The question here is which pressure gives BaZrAl2O6 (P4/mmm) a volume per atom of 10.316 Å³, within 0.030 Å³. I calculated it with PBE in SIESTA 5.4.2. Runs are possible at 0, 2.5, 5 and 10 GPa and at no other settings.

The first run, at 0 GPa, gives 10.820 Å³. The result so far is too high. Since pressure lowers the volume per atom, I moved to 2.5 GPa, which gives 10.677 Å³. By a straight line through the two latest results the target lies at about 8.8 GPa. At 10 GPa, the closest available, I get 10.306 Å³. That is close enough to 10.316 Å³, so I ended the search here.